For CsI (rock salt), which biaxial strain in the (001) plane gives a minimum direct gap of 3.84 eV, to within 0.01 eV? Calculations with PBEsol, run in Quantum ESPRESSO 7.5, will tell us. Calculations can only be run at the following settings: -3, -1.5, 0, +1.5 and +3 %.

A first run at 0 % yields 3.92 eV. That value is too high, but a single run does not show in which direction to move. A second run at +3 % gives 3.78 eV.

A linear estimate from the last two runs puts the target at about +1.7 %. The nearest setting we can use is +1.5 %, giving 3.84 eV. As this falls within the tolerance, we stop the search, having made three runs in total.

The following table gathers the runs described above, listed in the order they were done.

```
strain (%)  minimum direct gap (eV)
0                              3.92
3                              3.78
1.5                            3.84
```